Among 11 crystals that contain silicon, I looked for one with an effective electron mass of 0.40 mₑ to within 0.01 mₑ. The calculations were done with PBE in CP2K, one candidate at a time.

The table below lists the band gap for each candidate, taken from earlier calculations.

| candidate | structure | band gap (eV) |
|---|---|---|
| Hf3Si3N8 | P-6 | 2.170 |
| ZrSi2GeO8 | Cmm2 | 2.022 |
| Si3GePb4C8 | I-4m2 | 1.173 |
| LaAlSi2O7 | C2/m | 4.541 |
| MgCu2Si2O6 | R-3 | 1.224 |
| SiGeSnO6 | P2 | 2.681 |
| SiPbC2 | R3m | 0.683 |
| HfSiGeSnO8 | P-1 | 1.682 |
| Zn4Si2GeSnN8 | P1 | 1.937 |
| Hf2SiGeO8 | C2/m | 1.449 |
| SiGe3O8 | P3 | 3.340 |

In earlier results for crystals that contain silicon, the ones with a larger band gap were mostly also the ones with a larger effective electron mass, and that guided the order of the search.

Starting with Hf2SiGeO8, the result was 0.37 mₑ.

Too low, so the search moved to a larger band gap. The next candidate, HfSiGeSnO8 with 1.682 eV, gave 0.32 mₑ.

Against the rule of thumb, HfSiGeSnO8 took the result further from the target. So the band gap is only part of the picture, and the search continues. Since the result is below the target, I moved to a larger band gap and took Hf3Si3N8 (2.170 eV), which gave 0.42 mₑ.

The linear estimate from the last two results is a band gap of about 2.072 eV. The remaining candidate nearest to that is ZrSi2GeO8, at 2.022 eV, and it gave 0.40 mₑ.

Since that is close enough to 0.40 mₑ, this crystal is the one the search was meant to find, and the search ends after four runs.